The density of Hf3NbN4 (C2/m) is to be brought to 13.090 g/cm³, within 0.040 g/cm³, by a suitable choice of biaxial strain in the (010) plane. The calculations use PBEsol in Quantum ESPRESSO. Runs are possible at -2.4, -1.2, 0, +1.2 and +2.4 %, and not at any setting in between.

The search starts at 0 %, with a result of 12.717 g/cm³. It is known that stretching a crystal usually lowers its density. As the value obtained so far is too low, the search moves to -2.4 %, and the result there is 13.115 g/cm³. The target, 13.090 g/cm³, is reached within the tolerance, so the search ends. By interpolation between the runs, the setting for exactly 13.090 g/cm³ is about -2.25 %.